At which share of Bi replaced by Ga does AlBi3O6 (R3) have a volume per atom of 10.4 Å³, within 0.2 Å³? This is determined with SevenNet-l3i5 calculations in SevenNet 0.13.0. The available settings are limited to 0, 33.3, 83.3 and 100 %. No other values can be run.

Starting at 100 % gives 9.7 Å³.
The opening run at the end of the available range fell short of the target. With one side excluded, 33.3 % is tried next. It gives 11.9 Å³.
A straight line through the last two runs reaches the target near 79 %. The nearest available setting, 83.3 %, gives 10.4 Å³.
With this result inside the tolerance, the search ends. It took three runs.